The search concerns Ni3Ge (Cu3Au type): which pressure gives a volume per atom of 10.746 Å³, within 0.020 Å³? It is carried out with PET-OMAD-S in UPET. Runs can be performed at the following settings only: 0, 2, 4, 6 and 8 GPa.

The first run is made at 0 GPa. Result: 10.931 Å³. The value so far is too high. Since pressure lowers the volume per atom, 4 GPa was run next. It gave 10.733 Å³. The target of 10.746 Å³ is met within the tolerance. The search is complete after two runs. For exactly 10.746 Å³, interpolation gives about 3.74 GPa.